We look for the pressure that brings the lattice parameter c of Ca3NiReSe7 (I4mm) to 30.899 Å (tolerance 0.060 Å), calculating with PBEsol in VASP 6.6.1. Calculations can be done at 0, 1.5, 3 and 4.5 GPa and at no other setting.

A first run at 3 GPa comes out at 31.222 Å. The value so far is too high. Since pressure usually shortens the lattice parameters, the next setting to try is 4.5 GPa. It gives 30.868 Å. This meets the target, and we stop.